Picking a crystal with a given effective hole mass from crystals of space group P2_1/c

Goal: among 12 crystals of space group P2_1/c, find one whose effective hole mass is 1.187 mₑ, allowing 0.090 mₑ either way. We run PBEsol in GPAW 26.7.0 for one candidate at a time. The table below lists the band gap for each candidate, as found in earlier calculations.

\begin{tabular}{lr}
\hline
candidate & band gap (eV) \\
\hline
Zn3N2O8 & 2.998 \\
YCuSe2 & 0.835 \\
K5SnAs3 & 0.594 \\
SrSnO2 & 1.535 \\
RbBSe3 & 1.457 \\
LuScAl2Se6 & 0.400 \\
Au2BiS3 & 0.639 \\
ScTaO4 & 2.612 \\
Sn2Sb2O7 & 1.532 \\
Pb2O3 & 1.124 \\
PbS2O5 & 3.581 \\
BiSbO4 & 1.520 \\
\hline
\end{tabular}

To choose among the candidates, we lean on earlier results for crystals of space group P2_1/c. In those, a larger band gap mostly came with a larger effective hole mass.

1. Starting with RbBSe3, we get 1.027 mₑ.
2. That is too low, so we pick a crystal with a larger band gap next: Sn2Sb2O7, whose band gap is 1.532 eV. It gives 2.584 mₑ.
3. Too high, so the next candidate should have a smaller band gap. We take BiSbO4 (1.520 eV) and get 1.229 mₑ.

This is close enough to the target of 1.187 mₑ, so the search ends with this crystal after three runs.